# Matching a prescribed minimum direct gap within a set of crystals that contain germanium

Among 14 crystals that contain germanium, the aim is to find one with a minimum direct gap of 1.6 eV, within 0.1 eV, calculating one candidate at a time with rev-vdW-DF2 in Quantum ESPRESSO 7.5.

For all candidates, the known mean atomic mass is given in the following table.

| candidate | structure | mean atomic mass (u) |
|---|---|---|
| Ge2BiSb3S8 | Cm | 69.71 |
| Ge3SnSe3S | R3m | 75.70 |
| GeS2 | Ibam | 45.58 |
| CdGeSb2Se5 | P3m1 | 91.49 |
| GeSe2 | Fdd2 | 76.86 |
| GeO | Cmc2_1 | 44.31 |
| GeSn7O8 | Cm | 64.47 |
| Ge8TeSe4S3 | Pm | 70.04 |
| GePbO2 | Cmc2_1 | 77.96 |
| GaGe2BiS5 | P3m1 | 64.92 |
| Ge3SnO6 | R3 | 43.26 |
| GeSnO4 | P-3m1 | 42.56 |
| GeP | C2/m | 51.80 |
| GeSnF4 | P4/nmm | 44.56 |

For crystals that contain germanium, earlier results indicate that a higher mean atomic mass usually comes with a smaller minimum direct gap. The search uses this as a guide.

Starting with GeSnO4, the calculation gives 1.8 eV.

With the value too high, GeS2 follows, having a higher mean atomic mass of 45.58 u. It gives 1.8 eV.

Next comes GeSn7O8, chosen for its higher mean atomic mass of 64.47 u because the last result was too high, and it yields 1.6 eV.

This crystal is therefore the one that was sought.